For BaMg2Bi2 (P-3m1), I searched for the share of Bi replaced by As that gives a shear modulus of 21.81 GPa within 0.60 GPa, using PET-OMAD-S in UPET. The setting can only take the values 0, 25, 50, 75 and 100 %.

At 75 % the result is 28.00 GPa. Too high. With a single point the direction is unknown, so a second run at 100 %: 32.51 GPa. A straight line through the last two runs hits the target at about 41 %. The nearest available setting is 50 %, which gives 26.59 GPa. A straight-line estimate through the last two runs gives about 10 %. Running the nearest setting, 0 %, yields 19.89 GPa. Fitting a line through the last two results puts the target near 14 %. I ran the nearest setting, 25 %: 21.62 GPa. The target was 21.81 GPa, and this result is within the tolerance, which ends the search.